Target: minimum direct gap of SiS2 (I-42d) equal to 2.375 eV, tolerance 0.007 eV. Variable: thickness of a film with (110) faces. Method: PBE. Program: VASP. Runs are available only at the following settings: 7.6, 9.5, 11.4 and 13.4 Å.

Run 1, at 9.5 Å: 2.489 eV.
The value is too high, and the direction of change is not yet known. A second run at 11.4 Å gives 2.498 eV.
Since the last step increased the deviation, the search moves to 7.6 Å, on the other side. It gives 2.372 eV.
This is within the tolerance, and the search ends.